The task: find, among 16 films that contain gallium, a crystal whose ionisation energy is 4.87 eV, within 0.07 eV. Each candidate gets its own r2SCAN calculation in GPAW. From earlier calculations, each candidate has the following band gap:

| candidate | crystal structure | film | band gap (eV) |
|---|---|---|---|
| GaAgSe2(110) | I-42d | 8.4 Å | 1.79 |
| Ga2SeS(100) | Pmn2_1 | 9.3 Å | 1.43 |
| Ga2AsP(11-20) | R3m | 6.0 Å | 0.62 |
| GaAs(110) | zinc blende | 10.1 Å | 1.08 |
| Ga2GeS(110) | I-42d | 11.9 Å | 1.18 |
| AlGaS3(010) | Cc | 12.8 Å | 2.49 |
| Al2GaSb2As(100) | Imm2 | 10.7 Å | 0.97 |
| GaCuSe2(110) | I-42d | 3.9 Å | 2.31 |
| GaIn2Sb3(010) | Imm2 | 6.8 Å | 0.23 |
| GaIn2SbAs2(010) | Imm2 | 19.3 Å | 0.66 |
| AlGa4Sb5(100) | Imm2 | 8.7 Å | 0.92 |
| LiGaSe2(110) | I-42d | 4.2 Å | 3.02 |
| AlGa2Sb2As(11-20) | P3m1 | 4.2 Å | 1.69 |
| Ga3Sb2As(010) | Imm2 | 19.0 Å | 0.60 |
| GaInS3(11-20) | R3c | 6.4 Å | 1.59 |
| Ga2InSb3(100) | I-4m2 | 8.9 Å | 0.73 |

The choice follows a trend seen in earlier results for films that contain gallium. Those with a larger band gap mostly have a higher ionisation energy.

1. First we calculate GaCuSe2(110), which gives an ionisation energy of 5.78 eV.
2. We need a lower value, so we choose Ga2GeS(110), with a smaller band gap of 1.18 eV. Its result is 5.15 eV.
3. Joining the last two results with a straight line, we expect the target near a band gap of 0.68 eV. The nearest candidate left is GaIn2SbAs2(010), with 0.66 eV. It yields 4.76 eV.
4. We fit a straight line to the last two results and read off a band gap of about 0.81 eV. Next is Ga2InSb3(100), whose band gap of 0.73 eV is closest. It gives 4.72 eV.
5. Ga2InSb3(100) goes the wrong way. The rule of thumb fails here, and other factors besides the band gap matter. We need a higher value, so we choose AlGa4Sb5(100), with a larger band gap of 0.92 eV. Its result is 4.84 eV.

This is the crystal we are looking for, so the search stops here.